To find, among 13 crystals that contain barium, the one with a formation energy of -1.7260 eV/atom, within 0.1000 eV/atom, I calculated the candidates one by one using PBEsol in GPAW. For each candidate, the mean nearest-neighbour distance is known from earlier calculations. Here they are:

```
candidate,structure,mean nearest-neighbour distance (Å)
Ba3ZrTi2O9,Cmmm,2.1515
BaCaTi2O6,Pmm2,2.0321
Ba3SrSn4O12,Pmm2,2.1852
Ba4Sb3,I-43d,3.4720
BaCaMg4Bi4,P2/m,3.0124
BaPt2B2,I4/mmm,2.4092
Ba2NbVO6,P4/mmm,2.1502
BaAgBi,P6_3/mmc,3.1121
Ba3AsPS8,P3m1,2.3339
BaSnB2O6,R-3,1.5807
Ba2NbSbSe6,P-3m1,2.7929
Ba2ZrTe4,I4/mmm,2.9659
BaTiS3,cubic perovskite,2.5799
```

Since earlier results for crystals that contain barium show that a larger mean nearest-neighbour distance mostly comes with a higher formation energy, I let this guide the choice. I started with BaCaTi2O6, whose formation energy came out at -3.1788 eV/atom. Being too low, the result pointed to a crystal with a larger mean nearest-neighbour distance. That was Ba2NbSbSe6, at 2.7929 Å, with a result of -1.0502 eV/atom. On a straight line through the previous two points the target falls at a mean nearest-neighbour distance of about 2.5514 Å. Taking the nearest candidate left, BaTiS3 (2.5799 Å), gave -1.7087 eV/atom. That makes this crystal the one being looked for, and the search stops here.